This entry searches 14 crystals of space group P4/mmm for a formation energy of -1.2043 eV/atom within 0.1000 eV/atom. Each candidate is calculated in turn with AM05 in SIESTA. Earlier calculations provide the mean nearest-neighbour distance for all candidates, as shown here.

```
candidate	mean nearest-neighbour distance (Å)
BaTi2PbO6	2.14
ScAlN2	2.15
LiInO	2.16
K2FeCuF6	2.16
KCuCl2	2.85
LiInS	2.55
KGeI2Br	3.07
CrInCN	2.23
LiSc	2.97
RbMg4As2P	2.79
HfWO4	2.14
GaRh5P	2.46
CdCuO2	2.05
TaAlCo2	2.50
```

Earlier results for crystals of space group P4/mmm show that those with a larger mean nearest-neighbour distance mostly have a higher formation energy. This trend guides the choice of candidates, and it applies only to crystals of space group P4/mmm.

First candidate: CrInCN, giving 0.7558 eV/atom.

Above target, so a smaller mean nearest-neighbour distance is needed. BaTi2PbO6, at 2.14 Å, gives -2.8019 eV/atom.

This is too low, so a crystal with a larger mean nearest-neighbour distance is next: LiInO, with 2.16 Å. It gives -1.1452 eV/atom.

The value lies within the tolerance, so this crystal is the answer to the search.